Target: a density of 8.551 g/cm³ ± 0.010 g/cm³ for Fe6Ru (C2/m), by adjusting the strain along [010] under uniaxial stress. Calculations: PET-OMat-S, UPET. Runs are restricted to -1.5, 0, +1.5 and +3 %, and no other settings can be requested.

We start at 0 % and obtain 8.624 g/cm³.

The current result is too high, and stretching a crystal usually lowers its density. The search therefore moves to +3 % and obtains 8.484 g/cm³.

From a linear estimate the target lies at about +1.6 %. Running at the nearest setting, +1.5 %, yields 8.556 g/cm³.

This meets the target of 8.551 g/cm³ within tolerance, and the search ends after three runs in total.